To identify the strain along [001] under uniaxial stress giving a uniaxial stress of 8.6 GPa (tolerance 0.7 GPa) for TaP (I4_1md), we performed Hartree-Fock+SOC calculations in the unnamed code at several settings. Runs are available at -2, -1, +1 and +2 % and at no other settings.

A calculation at -2 % gives a value of -6.2 GPa. The current value is too low. As more stretching needs more tensile stress, the appropriate next setting is +1 %, and this yields 3.4 GPa.

A straight line through the last two runs reaches the target at about +2.6 %. The nearest available setting is +2 %, which gives 8.3 GPa. This meets the target within the tolerance, and the search is therefore complete.